# The Young's modulus of crystals that contain gallium and a search for a chosen value

I tried to identify which of 13 crystals that contain gallium has a Young's modulus matching 62.5 GPa within 7.0 GPa. For this I ran PET-MAD-S 1.6 calculations in UPET, one candidate at a time. The following table shows the formation energy of the candidates, as known from earlier calculations.

\begin{tabular}{lrr}
\hline
candidate & structure & formation energy (eV/atom) \\
\hline
AlGa2AsN2 & P3m1 & -0.548 \\
GaInBiAs & R3m & -0.209 \\
Al2Ga2Sb3As & R3m & -0.302 \\
Al2GaPN2 & Cm & -0.878 \\
GaInSb2 & Ima2 & -0.216 \\
Al2GaInSbAsP2 & Pm & -0.397 \\
Al2GaIn3As4P2 & P1 & -0.471 \\
YGa2N3 & P-3m1 & -0.695 \\
YAlGa2N4 & R3m & -0.826 \\
AlGa2Sb2P & P3m1 & -0.259 \\
ScGaAu & P6\_3mc & -0.812 \\
Al2Ga4SbAs3P2 & Cm & -0.444 \\
AlGa4InAs2P4 & Cm & -0.490 \\
\hline
\end{tabular}

Among crystals that contain gallium, a higher formation energy mostly goes with a lower Young's modulus, according to earlier results. This helped me decide which candidate to try.

I began the search with Al2Ga4SbAs3P2 and obtained 101.8 GPa. Since the result was above the target, I moved to a higher formation energy and tried Al2Ga2Sb3As (−0.302 eV/atom), which gave 79.5 GPa. Because the result was too high, I looked for a higher formation energy and chose AlGa2Sb2P at −0.259 eV/atom. I got 81.4 GPa. For AlGa2Sb2P, the value went in the wrong direction, which shows that the formation energy alone does not decide the result. I kept on with the search. To bring the result down, I went to GaInBiAs, which has a higher formation energy (−0.209 eV/atom). Its result was 65.6 GPa. So this is the crystal I was searching for, and I stopped at this point.